# Dependence of the lattice parameter a of Si3GeSn4 (Pm) on share of Sn replaced by Sb

At which share of Sn replaced by Sb does the lattice parameter a of Si3GeSn4 (Pm) equal 7.435 Å, within 0.008 Å? The question is answered by SevenNet-l3i5 calculations in SevenNet. Results may be obtained at 0, 6.25, 12.5 and 25 %, but not at intermediate or other settings.

At 0 %, the first run yields 7.412 Å. The value from the first run was too low, and that run already used an extreme setting. So the search can only go one way. 6.25 % comes next and gives 7.432 Å. As this is within the tolerance of the target value, no further runs were made. The search required two runs.